## Which of the crystals of two elements has the wanted volume per atom?

We search 9 crystals of two elements for a crystal whose volume per atom is 14.64 Å³ to within 0.70 Å³. Each candidate is calculated separately with PBE, using Quantum ESPRESSO.

The mean atomic mass of each candidate is already known and is listed below.

| candidate | mean atomic mass (u) |
|---|---|
| Na3Sb (Fm-3m) | 47.7 |
| Ga3Ag2 (P-3m1) | 85.0 |
| V3Si (Pm-3n) | 45.2 |
| SiSn3 (P-4m2) | 96.1 |
| MnFe2 (Fmmm) | 55.5 |
| Co2Pd (CdI2 type) | 74.8 |
| TiSi (Cmmm) | 38.0 |
| CdSe (zinc blende) | 95.7 |
| FeN (zinc blende) | 34.9 |

For crystals of two elements, earlier results suggest that the volume per atom is mostly larger where the mean atomic mass is higher. We use this as a guide.

Starting with FeN, we obtain 9.39 Å³.

The result is too low. Going to a higher mean atomic mass leads us to Na3Sb (mean atomic mass 47.7 u), with a result of 26.71 Å³.

We next take TiSi, whose mean atomic mass of 38.0 u is closest to the linear estimate of 38.8 u from the last two results. It gives 14.60 Å³.

This matches the target of 14.64 Å³ within the tolerance, so this crystal is the one we were looking for, found after three runs.